## Determination of the biaxial strain in the (0001) plane that sets the strain normal to the plane of WN (WC type)

The task is to find the biaxial strain in the (0001) plane at which the strain normal to the plane of WN (WC type) reaches -1.201 %, within 0.200 %. This is determined by calculations with PBEsol in GPAW. Runs are limited to -3, -1.5, +1.5 and +3 %.

The search starts at +3 %, with a result of -2.088 %.

So far the value is too low. It is known that a crystal that is stretched in a plane usually gets thinner across it. The next setting is therefore -1.5 %, which gives 1.273 %.

A linear estimate from the last two points puts the target near +1.8 %. The run at +1.5 %, the closest available setting, gives -1.111 %.

This meets the target of -1.201 % within the tolerance, and the search stops here.